One at a time, 13 crystals that contain titanium are calculated with PBE in Quantum ESPRESSO until one gives a minimum direct gap of 3.01 eV within 0.07 eV.

As a starting point, the table below gives the formation energy of each candidate from earlier calculations.

| candidate | structure | formation energy (eV/atom) |
|---|---|---|
| ZrTi3O8 | P-4m2 | −3.11 |
| Ti2Sn3O10 | Cmmm | −2.12 |
| TiSi3O8 | C2/m | −2.65 |
| BaSrHfTiO6 | Pmm2 | −3.21 |
| TiTl2As2S6 | P-3 | −0.55 |
| TiSiO4 | P-3m1 | −2.85 |
| TiO2 | P2_1/c | −3.00 |
| Li2TiCu2S4 | I-42m | −0.93 |
| KLaHfTiO6 | F-43m | −3.09 |
| ZrHfTi2O8 | I-4 | −3.25 |
| SrCaTi2O6 | I-42m | −3.14 |
| NaTi2BiO6 | C2/m | −2.41 |
| ZrHfTi2O8 | P422 | −3.22 |

Among crystals that contain titanium, a higher formation energy has mostly gone with a smaller minimum direct gap in earlier results. The choice of candidates follows this trend.

First in line is TiTl2As2S6, with a minimum direct gap of 1.07 eV.

A lower formation energy is needed, and TiO2 (−3.00 eV/atom) is calculated next, returning 2.39 eV.

Since the value is too low, ZrHfTi2O8 (I-4) is tried next, having a lower formation energy of −3.25 eV/atom. It yields 3.32 eV.

From a straight line through the two latest points, the target lies near a formation energy of −3.17 eV/atom. We calculate SrCaTi2O6, at −3.14 eV/atom, and obtain 2.19 eV.

Next is ZrHfTi2O8 (P422), whose formation energy of −3.22 eV/atom is lower. Its result is 2.98 eV.

This identifies the crystal sought, which concludes the search.